The aim here is to find the strain along [010] under uniaxial stress at which the mean nearest-neighbour distance of B2PN (Cm) comes to 1.603 Å, within 0.001 Å. Each step is a PET-OMat-S+D3(BJ) calculation run in UPET. Calculations are available only at -1.5, -0.75, 0, +0.75 and +1.5 %, so the answer has to be one of these settings.

A first calculation at +1.5 % yields 1.611 Å.

With the value too high, the relevant fact is that stretching a crystal usually moves its atoms apart. Accordingly the next run uses +0.75 %, giving 1.607 Å.

Drawing a straight line through the last two results, we expect the target near 0.00 %. We therefore run at 0 %, the closest available setting, and obtain 1.603 Å.

We have thus reached 1.603 Å within the tolerance, and the search finishes here.